Finding a target formation energy among crystals of four elements

Among 13 crystals of four elements, we look for one whose formation energy equals -1.6666 eV/atom within 0.1000 eV/atom. VASP 6.6.1 calculates the formation energy at the PBE level for one candidate at a time.

The following table gives the mean nearest-neighbour distance of the candidates, taken from earlier calculations.

```json
[
  {"candidate": "KLiNb2O6", "structure": "R3", "mean nearest-neighbour distance (Å)": 1.989},
  {"candidate": "ZrHfNb2N4", "structure": "Pmmm", "mean nearest-neighbour distance (Å)": 2.234},
  {"candidate": "AlGa5SbAs5", "structure": "Pm", "mean nearest-neighbour distance (Å)": 2.500},
  {"candidate": "Mg2Cd3TeSe4", "structure": "Cm", "mean nearest-neighbour distance (Å)": 2.650},
  {"candidate": "Ba3ZrSn2O9", "structure": "P-3m1", "mean nearest-neighbour distance (Å)": 2.268},
  {"candidate": "BaHfCCl", "structure": "R3m", "mean nearest-neighbour distance (Å)": 2.551},
  {"candidate": "LiSiBO4", "structure": "I-4", "mean nearest-neighbour distance (Å)": 1.585},
  {"candidate": "Ti4CoNi3Si4", "structure": "Pm", "mean nearest-neighbour distance (Å)": 2.394},
  {"candidate": "Cs2AlCuBr6", "structure": "Fm-3m", "mean nearest-neighbour distance (Å)": 2.836},
  {"candidate": "Al2NiAgSn2", "structure": "P-6m2", "mean nearest-neighbour distance (Å)": 2.650},
  {"candidate": "AlGaIn2As4", "structure": "P-42m", "mean nearest-neighbour distance (Å)": 2.544},
  {"candidate": "MnCoBiSb3", "structure": "Pm", "mean nearest-neighbour distance (Å)": 2.584},
  {"candidate": "MgZn2CdTe4", "structure": "P3m1", "mean nearest-neighbour distance (Å)": 2.725}
]
```

For crystals of four elements, earlier results link a larger mean nearest-neighbour distance to a higher formation energy in most cases, and the search follows this trend.

We start with KLiNb2O6, which gives -2.5739 eV/atom. Too low. The next choice is Ba3ZrSn2O9, with a larger mean nearest-neighbour distance of 2.268 Å, and it returns -2.5659 eV/atom. The value undershoots, so we select MnCoBiSb3, whose mean nearest-neighbour distance of 2.584 Å is larger. This gives -0.0156 eV/atom. The straight line through the two latest results hits the target near a mean nearest-neighbour distance of 2.379 Å. Ti4CoNi3Si4, at 2.394 Å, is the nearest remaining choice and returns -0.8346 eV/atom. After four runs, the search stops with no hit. The rule that guides it points to a mean nearest-neighbour distance from 2.268 Å to 2.394 Å, and the remaining candidates all lie outside that window. Ti4CoNi3Si4 comes closest, with -0.8346 eV/atom.